Which strain along [0001] under uniaxial stress brings the minimum direct gap of ZnS (P6_3mc) to 3.143 eV, within 0.005 eV? HSE06@PBE calculations in GPAW give the answer. The geometries used here were relaxed with PBE beforehand. The only available settings are -4.5, -3, -1.5 and 0 %.

The search starts at 0 %, which gives 3.187 eV.
Because the first run already sits at the end of the available range and its result is too high, the search continues on the one remaining side with -3 %, which yields 3.142 eV.
With this result inside the tolerance, the search is complete.
By interpolation between runs, the value 3.143 eV falls at about -2.93 %.